Aim: find the biaxial strain in the (100) plane at which the mean nearest-neighbour distance of Si5Ge3C4 (Pm) reaches 1.939 Å, within 0.001 Å. Calculations with PET-OMAD-S in UPET answer this. The choice of setting is limited to -1.6, -0.8, 0, +0.8 and +1.6 %.

Run 1 is at -1.6 %. It gives 1.916 Å. The value so far is too low. Since stretching a crystal usually moves its atoms apart, the next setting is -0.8 %. It gives 1.922 Å. A straight line through the last two runs reaches the target at about +1.47 %. The nearest available setting is +1.6 %. It gives 1.940 Å. The result is close enough to the target. No further run is needed.